At what share of Mo replaced by W does the lattice parameter a of AlMo4S8 (F-43m) reach 9.8003 Å, within 0.0020 Å? This is determined by calculations with SevenNet-l3i5 in SevenNet. Runs can be carried out at the following settings only: 0, 25, 50, 75 and 100 %.

The search begins at 100 %, with a result of 9.7678 Å. The first value, obtained at the extreme setting, falls short of the target. Only one side is left open, and the next run, with 75 %, gives 9.7950 Å. Going further in the same direction, to 50 %, gives 9.8074 Å. Neither 50 % nor 75 % gives a result within the tolerance, although the target of 9.8003 Å lies between them and no setting exists between the two. Of these, 75 % is closer, with 9.7950 Å. By a straight line between the two results, the target would be reached at about 64 %.